Searching among crystals of space group P4/nmm for a target maximum zone-centre phonon frequency without LO shift

In this section I try to find which of 14 crystals of space group P4/nmm has a maximum zone-centre phonon frequency without LO shift of 281 cm⁻¹ to within 30 cm⁻¹, calculating the maximum zone-centre phonon frequency without LO shift of one candidate after another with PET-MAD-S 1.6 in UPET. The mean nearest-neighbour distance of each candidate is already known from earlier calculations and is listed in the table below.

| candidate | mean nearest-neighbour distance (Å) |
|---|---|
| NaLaMoO5 | 2.05 |
| NaAgSe | 2.86 |
| LaRuC | 2.42 |
| NaSiSn | 2.87 |
| ScHfN2 | 2.22 |
| NaAuSe | 2.91 |
| NbAlC | 2.03 |
| YPt2PbP | 2.66 |
| CaCdBiF | 2.70 |
| NaCuSe | 2.68 |
| LaCuSO | 2.38 |
| MoSiAs | 2.55 |
| CaPdBN | 1.84 |
| TiRuGe | 2.58 |

Among crystals of space group P4/nmm, previous results suggest that when the mean nearest-neighbour distance is larger, the maximum zone-centre phonon frequency without LO shift is mostly lower, so this relation was used to select candidates. The first calculation was done for LaCuSO, and the result is 461 cm⁻¹. The value is above the target, so the search moves to a candidate with a larger mean nearest-neighbour distance. This is TiRuGe, whose mean nearest-neighbour distance is 2.58 Å, and it gives 334 cm⁻¹. From a linear estimate based on the last two results, the target lies at a mean nearest-neighbour distance of about 2.66 Å. I therefore chose YPt2PbP, the nearest remaining candidate with 2.66 Å, which gives 288 cm⁻¹. This value is sufficiently close to the target, so this crystal is the one the search was aiming for.